The task was to determine at which pressure HgPbTeSe (R3m) has a density of 8.840 g/cm³ to within 0.030 g/cm³. I answered it with r2SCAN runs in the unnamed code. The available settings are limited to 0, 0.5, 1 and 1.5 GPa, and I have no runs at any other value.

At 1 GPa, the first result was 8.980 g/cm³. So far the result is too high. It is known that pressure raises the density. On that basis I continued with 0 GPa, which gave 8.500 g/cm³.

From a straight line through the last two runs I expected the target near 0.71 GPa. The run at 0.5 GPa, the nearest setting, gave 8.847 g/cm³. The result lies within the tolerance of the target, so no further runs are needed.